# Screening single layers for a chosen value of electron affinity

Among 9 single layers, we look for one whose electron affinity is 5.4 eV, allowing 0.1 eV. Each candidate's electron affinity is calculated in turn using rSCAN in VASP. The calculations use crystal structures that had already been relaxed with another method, PBE. From earlier calculations, the band gap of each candidate is already known, and the values are listed below.

<table>
<tr><th>candidate</th><th>band gap (eV)</th></tr>
<tr><td>Zr2PtSnSe8</td><td>0.615</td></tr>
<tr><td>Sb2S3</td><td>1.432</td></tr>
<tr><td>Cd2PI</td><td>0.878</td></tr>
<tr><td>H3OF</td><td>7.951</td></tr>
<tr><td>Zr2PtSnS8</td><td>1.202</td></tr>
<tr><td>InI</td><td>2.421</td></tr>
<tr><td>SrBi2O4</td><td>3.163</td></tr>
<tr><td>CrPS4</td><td>1.335</td></tr>
<tr><td>BaBi2O4</td><td>3.268</td></tr>
</table>

Earlier results for single layers show that those with a larger band gap mostly have a smaller electron affinity, and we use this to guide the choice of the next candidate.

For the first candidate, Cd2PI, the calculation gives 3.6 eV. The value is too low. A smaller band gap should help, so we take Zr2PtSnSe8, whose band gap is 0.615 eV, and obtain 5.4 eV. We have therefore found the crystal in question and can stop here.